This section determines the biaxial strain in the (001) plane that brings the in-plane stress of CdSe (zinc blende) to -0.726 GPa, to within 0.100 GPa, using Stillinger-Weber as implemented in LAMMPS. Calculations are available only at the settings -1.6, -0.8, +0.8 and +1.6 %.

A first calculation at +1.6 % gives a value of 1.423 GPa. At this stage the value was too high. It is known that more stretching needs more tensile stress. The search therefore turned to -0.8 %, and the result was -0.767 GPa. This meets the target of -0.726 GPa within the tolerance, and the search concludes after two runs.